## Al4As3P (Cm): setting the maximum zone-centre vibration frequency by share of As replaced by Sb

This section looks for the share of As replaced by Sb that brings the maximum zone-centre vibration frequency of Al4As3P (Cm) to 401.3 cm⁻¹ within 0.6 cm⁻¹. Each run is a PBE calculation in VASP. The available settings are 0, 33.3, 66.7 and 100 %. Nothing in between can be computed.

The first run, at 66.7 %, gives 390.2 cm⁻¹. That is too low. One run does not tell us which way to go, so we make a second run at 0 %, which gives 401.6 cm⁻¹. The result lies within the tolerance, which completes the search. Between the runs, an interpolation puts exactly 401.3 cm⁻¹ at roughly 1.8 %.